For LaLuTaNbO8 (P2), the density is to be brought to 7.83 g/cm³, within 0.01 g/cm³, by varying the biaxial strain in the (010) plane. Calculations with PBEsol in VASP 6.6.1 supply the values. Results can be obtained at -2, -1, 0, +1 and +2 %, but not at intermediate settings.

At +1 %, the starting point, the result is 7.76 g/cm³. The value so far is too low. Since stretching a crystal usually lowers its density, the next setting is 0 %. It gives 7.83 g/cm³. The search ends here, after two runs. The result is within the tolerance.